### Tuning the electron affinity of AlAs (zinc blende) by thickness of a film with (110) faces

This study addressed the thickness of a film with (110) faces required for an electron affinity of 4.20 eV in AlAs (zinc blende), within 0.04 eV. The electron affinity was calculated with HSE06@PBE using GPAW 26.7.0. Prior to these calculations, the structures were relaxed with PBE. Only the settings 6.1, 10.1, 14.2 and 18.2 Å were available for the calculations.

A first calculation was performed at 6.1 Å and yielded 4.82 eV. An extreme setting was used first, and its result was too high. This left settings on one side only. Of these, 14.2 Å was calculated next, with a result of 4.21 eV. The target of 4.20 eV was thus met within the tolerance, and no further runs were made.